Search over strain along [110] under uniaxial stress for a given band gap of AlAs (zinc blende)

The question is which strain along [110] under uniaxial stress brings the band gap of AlAs (zinc blende) to 0.971 eV, with a tolerance of 0.020 eV. It is answered with PBEsol+D3 calculations in PySCF 2.15.1. The calculations use geometries relaxed earlier with PBEsol. The available settings are limited to -3.6, -2.4, -1.2 and 0 %.

The initial run is at 0 %. It gives 1.317 eV.

The first run used the setting at one end of the range. Its value was too high. Only settings on one side are left, so −2.4 % is next. It gives 1.097 eV.

Fitting a straight line to the last two results puts the target near −3.8 %. The run is made at −3.6 %, the nearest available setting, giving 0.974 eV.

The value falls inside the tolerance, which ends the search.